Dependence of the maximum atomic spin moment of MnCoSb2As2 (Pm) on pressure

The question is at which pressure the maximum atomic spin moment of MnCoSb2As2 (Pm) comes to 0.734 μB to within 0.030 μB. It is answered by calculations with PBE in VASP. The protocol allows calculations at 0, 4, 8, 12 and 16 GPa and at no intermediate or further settings.

Starting at 0 GPa, the calculation yields 2.291 μB.

The first run used an end setting of the range and its result was too high, so only settings on one side remain. The next is 8 GPa, which gives 0.885 μB.

Right direction, insufficient step. Next run at 16 GPa: 0.716 μB.

This meets the target of 0.734 μB within the tolerance, and the search stops here.

Interpolated between neighbouring runs, exactly 0.734 μB falls at about 15.15 GPa.